At which biaxial strain in the (10-10) plane does the strain normal to the plane of MgO (wurtzite) reach 2.10 %, within 0.20 %? To answer this, we ran PET-OMAD-S calculations in UPET 0.3.1. The available runs cover -2, -1, +1 and +2 %, and nothing in between or beyond.

We start at −1 %, which gives 1.07 %. The value so far is too low. Since a crystal that is stretched in a plane usually gets thinner across it, the next setting to try is −2 %, which gives 2.13 %. That result is within the tolerance, which ends the search.